**Pressure required for a target density of states near the Fermi level in VHI (P6_3/mmc)**

Target: a density of states near the Fermi level of 1.135 states/eV per atom for VHI (P6_3/mmc), within 0.010 states/eV per atom. Variable: pressure. Method: PBE in GPAW. The available settings are limited to 0, 2, 4 and 8 GPa.

Run 1 at 0 GPa yields 1.242 states/eV per atom. Run one sat at the edge of the available settings and came out too high. With one side left to search, 4 GPa is next. Result: 1.129 states/eV per atom. This is within tolerance. The search ends.